We search 10 crystals that contain lead for one with a Debye temperature of 355 K, within 9 K, and calculate the Debye temperature with PBE in GPAW for one candidate at a time. Earlier calculations give the volume per atom for each candidate, as the table lists.

\begin{tabular}{lr}
\hline
candidate & volume per atom (Å³) \\
\hline
YPbPTe (P4/mmm) & 28.8 \\
ZrHfPb2O6 (P4/mmm) & 14.5 \\
YPbPS (P4/mmm) & 24.6 \\
CdPb2S3 (P-3m1) & 24.7 \\
Si6SnPb (R3m) & 24.3 \\
Sc3PbC (Pm-3m) & 18.9 \\
CdPb2Se3 (P-3m1) & 27.6 \\
HfPbO3 (cubic perovskite) & 14.5 \\
BaPbF4 (R-3m) & 19.2 \\
SrSn2PbO6 (Fm-3m) & 13.9 \\
\hline
\end{tabular}

Earlier results for crystals that contain lead show that those with a larger volume per atom mostly have a lower Debye temperature, and this guides the choice. For ZrHfPb2O6, the first candidate, we get 413 K. We are above the target and move to a larger volume per atom: Sc3PbC, at 18.9 Å³, yields 435 K. The result for Sc3PbC moves away from the target, against the rule of thumb, so volume per atom does not decide everything. We continue the search. To bring the value down, we take Si6SnPb, a crystal with a larger volume per atom of 24.3 Å³. The result is 356 K. This crystal is the one the search looks for, so it ends here.